In this example we search 11 crystals of four elements for one with a formation energy of -2.0336 eV/atom, within 0.0800 eV/atom. Each candidate's formation energy is calculated in turn with PBEsol in VASP. For every candidate we already know the mean atomic mass, as shown in the following table.

| candidate | structure | mean atomic mass (u) |
|---|---|---|
| CdHgSeS | I-4m2 | 106.01 |
| LiNbCoO4 | P4_322 | 31.82 |
| La2TiCoS6 | P4/mmm | 57.70 |
| CaMgGe2O6 | R-3 | 30.56 |
| KLiMoCl6 | F-43m | 39.41 |
| MnCu2SnTe4 | I-42m | 101.39 |
| ScTaCO | P-6m2 | 63.48 |
| YSc2Al2N5 | I4mm | 30.28 |
| ZrSi2GeSe8 | I-4 | 70.98 |
| FeNi2Ir3Si3 | P3m1 | 92.68 |
| Si2GeSnO8 | Immm | 31.29 |

Earlier results for crystals of four elements show that those with a higher mean atomic mass mostly have a higher formation energy. We use this to guide our choice.

1. First, CdHgSeS: the calculation gives -0.3802 eV/atom.
2. Since the value is too high, we look for a lower mean atomic mass. KLiMoCl6 has 39.41 u, and its result is -1.2854 eV/atom.
3. The result is above the target, so the next candidate should have a lower mean atomic mass. We choose CaMgGe2O6, with 30.56 u, and get -2.3209 eV/atom.
4. A straight line through the last two results puts the target at a mean atomic mass of about 33.02 u. Of the crystals left, LiNbCoO4 comes nearest, with 31.82 u, and it gives -2.0284 eV/atom.

This is within the tolerance, so this crystal is the one we were looking for.